One candidate at a time, PET-OMat-S calculations in UPET are used to find which of 12 crystals that contain zirconium reaches a volume per atom of 11.48 Å³, to within 0.30 Å³.

The mean atomic mass, already known, is listed for each candidate:

```
candidate,structure,mean atomic mass (u)
ZrNbAg2,Amm2,100
Zr2Ti3N5,C2/m,40
Zr2TaWN2,P4mm,96
ZrHfZn6,I4mm,83
CaZrPt4,F-43m,152
Zr2Ta2VN5,P-6m2,67
ZrNbH4,R-3m,31
ZrTi2NiSi4,Pmm2,45
Y2ZrHf2Ti3,Fmm2,96
ZrHfCN,P4/mmm,74
ZrHfCo4Si4,Cmmm,62
ZrTi2GeO8,Cm,32
```

Among crystals that contain zirconium, earlier results indicate that a higher mean atomic mass mostly goes with a larger volume per atom. The choice of candidates was guided by this.

The first candidate is ZrNbAg2. Its volume per atom comes out as 18.84 Å³. The value exceeds the target. A lower mean atomic mass is chosen, that of Zr2Ti3N5 (40 u), giving 10.73 Å³. Linear estimate: mean atomic mass about 46 u. The closest remaining candidate is ZrTi2NiSi4, at 45 u. Result: 15.11 Å³. Result after three runs: the interval from 40 u to 45 u is indicated for the mean atomic mass, but no candidate left untried lies inside it. The nearest value was 10.73 Å³, found for Zr2Ti3N5. The search is recorded as ending without a match.